**Worked example: the thickness of a film with (010) faces at which AlIn2AsP2 (Cm) reaches a given ionisation energy**

Here the thickness of a film with (010) faces is varied until the ionisation energy of AlIn2AsP2 (Cm) lies within 0.004 eV of 5.188 eV. Every run uses PBE+D3 and the program GPAW 26.7.0. It should be borne in mind that the atomic positions and cell shapes come from a prior relaxation with r2SCAN. It should be borne in mind that the computations are limited to 4.1, 6.2, 8.2 and 10.3 Å.

We begin at 4.1 Å and obtain 5.389 eV.
The opening run, at an extreme setting, gave too high a value. That leaves settings on a single side. Next is 6.2 Å, with a result of 5.198 eV.
The last step went the right way but not far enough, so we go further, to 8.2 Å. This gives 5.189 eV.
We are within the tolerance, so the search is complete.